### The minimum direct gap of crystals of four elements: a targeted search

Which of 15 crystals of four elements has a minimum direct gap of 2.7 eV, within 0.1 eV? The minimum direct gap was calculated for one candidate at a time with r2SCAN in VASP. The geometries were taken from an earlier relaxation performed with PBE.

The mean atomic mass is available for all candidates and is tabulated here.

| candidate | structure | mean atomic mass (u) |
|---|---|---|
| Hf2Ga2InN5 | R-3m | 68.13 |
| HfTi2Ge3O9 | P4/mmm | 42.41 |
| LiYZr2O6 | Amm2 | 37.43 |
| Ca2Zn2SeS3 | P3m1 | 48.26 |
| Zr2Co2SbP | R3m | 75.51 |
| K2ZrZnO4 | F-43m | 37.35 |
| Sr2CaHf2O7 | I4mm | 57.02 |
| Cs2BiAsO4 | C2 | 76.71 |
| Al3In3AsP5 | Pmm2 | 54.60 |
| AlBSbAs | R3m | 58.62 |
| BeCdTeSe | P3m1 | 82.00 |
| Zr2Co2SbAs | R3m | 82.83 |
| AlGaTeO6 | P-42_1m | 35.59 |
| Zr2SiSnO8 | I-4m2 | 38.10 |
| Rb3K3Ag2O2 | P4mm | 62.14 |

In earlier results for crystals of four elements, crystals with a higher mean atomic mass have mostly shown a smaller minimum direct gap. This observation is used to choose among the candidates.

The search begins with Rb3K3Ag2O2, which gives 0.3 eV. As the result falls short of the target, the search moves to a lower mean atomic mass. The next candidate, K2ZrZnO4 (37.35 u), yields 2.7 eV. This is the crystal that was looked for, and the search concludes after two runs.